# Crystals that contain lead selected by their band gap

The aim is to find, among 14 crystals that contain lead, a crystal with a band gap of 2.2 eV, allowing 0.1 eV. Calculations with LAK in VASP are done for one candidate after another. All calculations start from crystal structures that were first relaxed with PBE.

We start from the mean atomic mass of the candidates, which is known and listed here.

| candidate | mean atomic mass (u) |
|---|---|
| BaZr2PbO6 (P4/mmm) | 62.3 |
| ZrTiPb2O6 (P4/mmm) | 64.9 |
| Pb4As (I4/mmm) | 180.7 |
| Ba2ZrPbO6 (P4/mmm) | 66.9 |
| NbPb2SbO6 (Amm2) | 72.5 |
| BaTiSnPbO6 (Imm2) | 60.7 |
| Cs2SnPbBr3Cl3 (Pm) | 93.8 |
| SrPb2TeO6 (Fm-3m) | 72.6 |
| MgPb2TeO6 (P4/mmm) | 66.2 |
| Y2Zn4CoPb4 (Pmm2) | 120.6 |
| Li4CdPdPb2 (R3m) | 82.6 |
| ZnPbTeSe (R3m) | 119.8 |
| SnPbO3 (cubic perovskite) | 74.8 |
| Ba3Nb2PbO9 (P6_3/mmc) | 63.3 |

Earlier results for crystals that contain lead show that those with a higher mean atomic mass mostly have a smaller band gap. This trend guides the choice among the candidates.

The first candidate is SrPb2TeO6, and its band gap comes out as 2.7 eV. As the value is too high, the next candidate should have a higher mean atomic mass. For Li4CdPdPb2, with 82.6 u, the calculation gives 0.0 eV. A linear estimate from the last two results suggests a mean atomic mass near 74.5 u. The closest remaining candidate is SnPbO3, with 74.8 u, which yields 2.2 eV. This crystal is therefore the one being looked for, and the search stops.